The question is which of 10 crystals of space group I-4m2 reaches a formation energy of −2.9366 eV/atom, to within 0.1000 eV/atom. Each candidate is calculated separately with SevenNet-l3i5, using SevenNet.

From earlier calculations, the volume per atom of every candidate is already known:

| candidate | volume per atom (Å³) |
|---|---|
| Zn5TeSe4 | 24.779 |
| Al3Ga2In2P7 | 22.371 |
| HfTi2GeO8 | 11.802 |
| Hf2NbMoN4 | 11.336 |
| LaTi2TaO8 | 13.405 |
| AlIn2As3 | 27.586 |
| LaNbSi2O8 | 12.139 |
| WMoGe | 17.039 |
| HfTiSi2O8 | 10.496 |
| MgZn2O3 | 12.336 |

The choice is guided by earlier results for crystals of space group I-4m2. In these, the crystals with a larger volume per atom mostly also have a higher formation energy.

Starting with Al3Ga2In2P7, we obtain −0.4589 eV/atom.

The result is above the target. The next choice is a crystal with a smaller volume per atom: HfTiSi2O8, at 10.496 Å³. It gives −2.9727 eV/atom.

No further crystals need to be checked, because this result is within the tolerance. This crystal is the one that was looked for.